An electron affinity of 1.9 eV, to within 0.2 eV, is wanted from among 14 films that contain oxygen. The electron affinity is worked out in the unnamed code with HSEsol, one crystal at a time. Before these calculations, each structure was relaxed using PBEsol.

The band gap of every candidate is already known from earlier calculations. The values are these.

| candidate | crystal structure | film | band gap (eV) |
|---|---|---|---|
| MoO2(111) | – | 8 Å, O at the surface | 2.2 |
| Ba6Sn3Pb3Se4O14(100) | – | 9 Å, Se at the surface | 0.6 |
| NiWO4(001) | P2/c | 9.8 Å | 3.2 |
| NbAlO4(010) | Pnc2 | 9.2 Å | 4.3 |
| MgO(001) | rock salt | 12.6 Å | 5.1 |
| BaScIO2(100) | Cmcm | 6.0 Å | 3.4 |
| Hf2Ti2SeO7(100) | – | 12 Å, Se at the surface | 2.3 |
| HgSO4(100) | Pmn2_1 | 9.8 Å | 3.1 |
| ZrO2(001) | Pnma | 19.4 Å | 5.4 |
| ZrTiPb2O6(010) | Amm2 | 12.0 Å | 3.4 |
| Mg3ZnO4(11-20) | R-3m | 6.0 Å | 3.0 |
| Sr2Fe2Se2OF2(100) | I4/mmm | 4.0 Å | 1.8 |
| BaSrZn2S2O2(010) | Amm2 | 3.9 Å | 3.9 |
| Zn3CdO4(100) | – | 11 Å, Cd at the surface | 2.1 |

Earlier results for films that contain oxygen show that those with a larger band gap mostly have a smaller electron affinity. This guides the choice here, though the rule is drawn from films that contain oxygen only.

For Zn3CdO4(100), the first candidate, the electron affinity is 4.4 eV. Above the target, so the search moves to a larger band gap. BaSrZn2S2O2(010), with 3.9 eV, gives 2.0 eV. This crystal is the one sought. The search is complete after two runs.